Using PET-MAD-S 1.6 in UPET, we calculate the elastic constant C12 of 9 crystals that contain rhodium in sequence until one reaches 103 GPa within 8 GPa. The candidates and their formation energy, as obtained in earlier calculations, are:

```
candidate   structure  formation energy (eV/atom)
Al3Rh      Cu3Au type                      -0.541
Nb6PtRh        P4/mmm                      -0.165
Al4CuRh          I422                      -0.435
Al2CuRh          P3m1                      -0.230
Li2AlRh         F-43m                      -0.490
TiTaAlRh         P4mm                      -0.453
BaRh2Sb2       I4/mmm                      -0.777
ZrV3Rh12        Im-3m                      -0.493
Ta6PtRh        P4/mmm                      -0.179
```

Prior data on crystals that contain rhodium link a higher formation energy with a higher elastic constant C12 in most cases. This relation directs the search.

First, Ta6PtRh is calculated, yielding 268 GPa. The value is too high. Next comes Al3Rh, with a lower formation energy of -0.541 eV/atom, giving 99 GPa. The search concludes with this crystal, which matches the target.